This report tracks a search for the pressure that brings the volume per atom of VPt2Te2Se4 (P-3m1) to 20.5 Å³ within 0.1 Å³, using PBE+D3(BJ) in VASP. Calculations can be run at 0, 2, 4 and 6 GPa and at no other settings.

The first run, at 0 GPa, gives 21.6 Å³. The value so far is too high. Since pressure lowers the volume per atom, the next run used 2 GPa, which gave 21.0 Å³.

By a straight line through the last two points, the target lies near 3.7 GPa. At 4 GPa, the closest available, the result is 20.5 Å³. The result meets the target of 20.5 Å³ within tolerance, and the search is complete.